The question is at which pressure the lattice parameter c of Hf3Pt (P6_3/mmc) reaches 5.148 Å, within 0.008 Å. I answered it with PBE calculations in CP2K. Only 0, 2.5, 5 and 10 GPa are available as settings for the runs.

Starting at 10 GPa, the result is 5.027 Å. So far the value is too low. The next setting follows from the fact that pressure usually shortens the lattice parameters, which points to 2.5 GPa. Its result is 5.132 Å. The change was in the right direction but fell short, so I continued to 0 GPa, which gives 5.172 Å. The search ends without a match. The results for 0 GPa and 2.5 GPa, which are adjacent settings, bracket 5.148 Å, yet both miss the tolerance. Best is 2.5 GPa with 5.132 Å, and interpolating linearly gives about 1.5 GPa.